# Control of lattice parameter c in BN (P6_3/mmc) by pressure

In this example, runs with LDA in GPAW are made at different settings of pressure until the lattice parameter c of BN (P6_3/mmc) lies within 0.0400 Å of 5.6948 Å. The setting can take only the values 0, 2, 4 and 8 GPa, and each run uses one of these.

At 0 GPa, the starting point, the result is 6.4485 Å. The current value is too high, and pressure usually shortens the lattice parameters. Accordingly, 2 GPa is chosen next. It gives 6.1436 Å. A straight line through the last two points puts the target near 4.9 GPa. We run at 4 GPa, the nearest available setting, and obtain 5.9484 Å. The last two results, joined by a straight line, meet the target at about 6.6 GPa. At 8 GPa, the available setting closest to this, the result is 5.6817 Å. The run at 8 GPa gives 5.6817 Å, close enough to 5.6948 Å. The search ends here after four runs.